Among 11 crystals that contain zinc, the aim was to find one with an effective electron mass of 0.374 mₑ, within 0.020 mₑ. Each candidate was calculated separately with PBE in VASP. The crystal structures used here had been relaxed beforehand with PBEsol.

The following table gives the minimum direct gap of the candidates, which had been calculated earlier.

| candidate | structure | minimum direct gap (eV) |
|---|---|---|
| Zn4TeSe2S | Pmm2 | 1.16 |
| CaMgZnO3 | P3m1 | 1.96 |
| MgZnIn4O8 | F-43m | 1.70 |
| ZnCdSn2O6 | R3 | 1.44 |
| LiZnPO4 | I-4 | 5.19 |
| ZnCd2F6 | Immm | 3.30 |
| MgZn2CdS4 | P3m1 | 1.74 |
| Zn4TeSe2S | Pm | 0.84 |
| MgSc4ZnO8 | F-43m | 3.65 |
| ZnCdSi2O6 | R3 | 3.24 |
| Lu2ZnS4 | spinel | 0.72 |

For crystals that contain zinc, earlier results had shown that a larger minimum direct gap mostly went with a larger effective electron mass. The next candidate was chosen with this in mind. First, ZnCdSn2O6 was calculated, giving an effective electron mass of 0.185 mₑ. This was too low, so a crystal with a larger minimum direct gap was chosen next: ZnCdSi2O6, whose minimum direct gap was 3.24 eV. It gave 0.319 mₑ. A linear estimate based on the last two results gave a minimum direct gap of about 3.98 eV. The closest remaining candidate, MgSc4ZnO8 at 3.65 eV, gave 0.574 mₑ. A straight line through the last two results put the target at a minimum direct gap of about 3.33 eV. Of the remaining candidates, ZnCd2F6 came closest, with 3.30 eV, and it gave 0.379 mₑ. This crystal was therefore the one sought, found after four runs.